**Which of the crystals of three elements has the electronic permittivity we want?**

Using PBEsol in VASP 6.6.1, I calculate the electronic permittivity of 10 crystals of three elements one by one until one comes to 3.8, within 0.1. For each candidate, the band gap is known from earlier work, and I collect the values in the following table.

```
candidate,structure,band gap (eV)
LaOF,half-Heusler,4.9
Al2CdS4,spinel,2.5
VInO4,I4_1/a,1.6
Y2Si2O7,C2/m,4.8
La2Br5Cl,Pm,3.3
Zr3SiO8,Cmmm,2.5
CrCdO4,I4_1/amd,2.1
ScAl5N6,P3m1,2.9
CaHfF6,Fm-3m,7.5
Li2MoO4,spinel,3.9
```

For crystals of three elements, a larger band gap has mostly gone with a lower electronic permittivity in earlier results, and this guides my choice.

1. Starting with CaHfF6, I find 1.9.
2. This is too low, so I take a crystal with a smaller band gap next: LaOF, whose band gap is 4.9 eV. It gives 3.8.

That fits 3.8 within the tolerance, and the search ends after two runs.